The task: find which of 13 films with (010) faces reaches an ionisation energy of 7.865 eV, within 0.100 eV, calculating one candidate at a time with PBEsol in GPAW. Known values of band gap from earlier calculations:

```
candidate         crystal structure                   film  band gap (eV)
Al3Ga2InAs6(010)                 Cm                 18.3 Å            0.8
GeSe2(010)                     Fdd2                 15.7 Å            1.3
Bi2O3(010)                   P2_1/c                 16.2 Å            2.0
Pb3SeS2(010)                   Immm                  6.0 Å            1.3
HfO2(010)                    P2_1/c                  7.7 Å            1.9
MgCd2HgSe4(010)                  Cm                  8.6 Å            1.4
CaMgSi(010)                    Pnma                  8.8 Å            0.3
ZnCd3Te4(010)                    Cm                  9.0 Å            1.7
Ge2SnSe3(010)                    Cm                  8.0 Å            0.7
AuBiO3(010)                    Ama2                  6.6 Å            1.1
CaF2(010)                         –  7 Å, F at the surface            6.6
Ge4Te2SeS(010)                   Cm                  4.0 Å            0.6
ZrTiO4(010)                  P2_1/m                  7.7 Å            3.8
```

In earlier results for films with (010) faces, band gap and ionisation energy mostly rise together, a larger band gap coming with a higher ionisation energy. The next candidate is chosen accordingly.

First comes Ge2SnSe3(010), which gives 4.788 eV. That is too low, so a crystal with a larger band gap comes next: CaF2(010), with 6.6 eV. It gives 7.859 eV. That meets the target of 7.865 eV, and the search stops after two runs.